### Biaxial strain in the (001) plane needed for a given volume per atom in Al3InBi3As (Cm)

For Al3InBi3As (Cm), the aim is to locate the biaxial strain in the (001) plane at which the volume per atom equals 31.436 Å³ within 0.090 Å³. The runs below were done with r2SCAN in VASP. For this question the available runs cover -2.4, -1.2, 0, +1.2 and +2.4 % only.

A first calculation at -2.4 % returns 30.077 Å³. So far the result is too low. It is known that stretching a crystal usually gives it more volume, so -1.2 % is the natural next step, and it gives 30.514 Å³.

A straight line through the last two runs reaches the target at about +1.3 %. The nearest available setting is +1.2 %, which gives 31.383 Å³. This result lies within the tolerance, and the search ends.